Searching crystals that contain titanium for a chosen elastic constant C33

The search covers 8 crystals that contain titanium. Its aim is an elastic constant C33 of 223.87 GPa, within 8.00 GPa. Each step is one calculation with PET-MAD-S 1.6 in UPET. Earlier calculations provide the formation energy for all candidates. The table gives them.

| candidate | formation energy (eV/atom) |
|---|---|
| ZrTi2MoN4 (R3m) | -1.5071 |
| TiRuGe (P4/nmm) | -0.6078 |
| TiTaZnPt (P4mm) | -0.3405 |
| HfTiSiN (R3m) | -1.1720 |
| Ti2SiN (P6_3/mmc) | -1.3315 |
| TiNbN2 (P4/nmm) | -1.5773 |
| Ti3Zn2W (P4/mmm) | -0.1702 |
| MgTiCu2Te4 (I-4) | -0.5219 |

Among crystals that contain titanium, a higher formation energy mostly goes with a lower elastic constant C33. This rule comes from earlier results. It is used to pick the next candidate.

The calculation for Ti2SiN comes first. Its elastic constant C33 is 298.79 GPa. This is above the target. The next candidate should have a higher formation energy. The choice is HfTiSiN (-1.1720 eV/atom), which gives 332.35 GPa. The calculation for HfTiSiN did not bring the target closer. Clearly the formation energy does not decide alone. The search continues. Since the value is too high, the next candidate should have a higher formation energy. We chose TiRuGe, with -0.6078 eV/atom, and found 292.76 GPa. The target is lower. Hence TiTaZnPt is tried, whose formation energy is higher at -0.3405 eV/atom. Its value is 224.11 GPa. The crystal matches the target within the tolerance. No further candidates are needed.